We look for the pressure at which Re3B (Cmcm) has a lattice parameter a of 2.8379 Å. A deviation of up to 0.0020 Å is accepted. The calculations use PBEsol in GPAW. The available settings are limited to 0, 5, 10, 15 and 20 GPa.

We begin with a run at 0 GPa. This gives 2.8790 Å. At this point the value is too high. The relevant fact is that pressure usually shortens the lattice parameters. This points to 10 GPa as the next setting. The run gives 2.8568 Å. A straight line through the last two runs reaches the target at about 18.5 GPa. The nearest available setting is 20 GPa. It gives 2.8365 Å. This is within the tolerance of the target. The search stops here.

The following table collects every run described so far. The rows follow the order of the calculations.

```
pressure (GPa)   a (Å)
0               2.8790
10              2.8568
20              2.8365
```